The task is to find the share of Ti replaced by Cr at which TiFeS2 (P-3m1) has a density of states near the Fermi level of 0.932 states/eV per atom, within 0.002 states/eV per atom. Each trial is an LDA calculation in VASP 6.6.1. The crystal structures had been relaxed beforehand with PBE. We are restricted to the settings 0, 25, 50, 75 and 100 %, since runs are possible at these and at no others.

We begin at 75 % and obtain 1.025 states/eV per atom.

We are above the target, but with only one point we cannot say which way to move. A run at 25 % gives 0.933 states/eV per atom. This lies within the tolerance, so we are finished after two runs.